### A worked example: the volume per atom of Si2Sn (C2/m) as a function of the share of Si replaced by Ge

Suppose we need the volume per atom of Si2Sn (C2/m) to be 24.972 Å³, to within 0.100 Å³. At which share of Si replaced by Ge does that happen? Calculations with PBE in the unnamed code can tell us. Before you choose, check which settings are available. The calculations exist only for 0, 25, 50, 75 and 100 %.

As a first run, we take 75 %. This gives 27.040 Å³. Too high so far. One run is not enough to tell the direction, so the next calculation is at 100 %, giving 27.863 Å³. The last step went the wrong way, so the next run is on the other side, at 50 %. It gives 26.311 Å³. From the last two runs, a linear estimate puts the target at roughly 7 %. We take 0 %, the nearest available setting, and obtain 25.000 Å³. Here the result matches the target of 24.972 Å³ within the tolerance, and the search ends.